For HgZnTe2 (P-4m2), we look for the biaxial strain in the (110) plane at which the mean nearest-neighbour distance comes to 2.763 Å within 0.002 Å. All runs use PET-OMat-S and are done in UPET. Runs can be done at -3, -1.5, 0, +1.5 and +3 %, but not at any setting in between or beyond.

Our starting point is −1.5 %, which gives 2.731 Å. The current result is too low. Given that stretching a crystal usually moves its atoms apart, the setting 0 % is the sensible next step, and it yields 2.742 Å.

From a straight line through the two latest results, the target should be reached at about +2.9 %. Running at +3 %, the nearest option, gives 2.764 Å. This lies within the tolerance, and we stop here after three runs.